Matching a wanted formation energy within crystals of four elements

This section describes a search over 13 crystals of four elements. The target is a formation energy of −0.45 eV/atom, with a tolerance of 0.10 eV/atom, and each formation energy is computed with PBE in CP2K 2026.2, one candidate at a time. The table below gives the mean nearest-neighbour distance for each candidate, taken from earlier calculations.

| candidate | mean nearest-neighbour distance (Å) |
|---|---|
| GaIn2As2P (I-4m2) | 2.5572 |
| CsLaZnTe3 (Cmcm) | 3.0112 |
| Zr2Co2SbAs (R3m) | 2.5300 |
| MgCd2Se2S (P-3m1) | 2.7812 |
| Ba3Sn2B6O16 (P-1) | 1.6312 |
| La2AlGaO6 (R-3) | 2.0406 |
| Ti4AlInC2 (P-6m2) | 2.3286 |
| LuPb2AsO6 (P4/mmm) | 2.1582 |
| ZrNbMo2N4 (Cmmm) | 2.2015 |
| RbLiTa2O6 (Pmm2) | 2.0213 |
| LaNiBN (P4/nmm) | 1.9058 |
| GaIn3AsN3 (Amm2) | 2.1589 |
| ScInGeTe4 (Cccm) | 2.9611 |

Earlier results for crystals of four elements show that those with a larger mean nearest-neighbour distance mostly also have a higher formation energy. We used this to guide the choice of candidates.

First we calculate Ba3Sn2B6O16 and obtain −2.34 eV/atom. Since the value is too low, the next choice is Zr2Co2SbAs, with a larger mean nearest-neighbour distance of 2.5300 Å. Its result is −0.76 eV/atom. A straight-line estimate through the latest two results gives a mean nearest-neighbour distance of about 2.7063 Å. Of the candidates not yet calculated, MgCd2Se2S lies nearest, at 2.7812 Å, and yields −0.73 eV/atom. To bring the value up, we take ScInGeTe4, which has a larger mean nearest-neighbour distance (2.9611 Å). This gives −0.45 eV/atom. Since this crystal meets the target, we stop here.